HfSnTe4 (I-4): choice of biaxial strain in the (001) plane for a target minimum direct gap

For HfSnTe4 (I-4), the biaxial strain in the (001) plane is varied until the minimum direct gap comes within 0.008 eV of 1.923 eV. All runs use PBE0@PBE in GPAW. Before these calculations, each structure had been relaxed with PBE. Calculations can be run at -2.4, -1.2, 0, +1.2 and +2.4 % and at no other settings.

At 0 %, the first result is 1.893 eV.

This is too low. One run does not show which way to go, so a second run is made at -1.2 %. It gives 1.849 eV.

A linear estimate from the last two runs puts the target near +0.8 %. The run is made at +1.2 %, the closest available setting. The result is 1.925 eV.

The target is met at +1.2 %, where the value is 1.925 eV.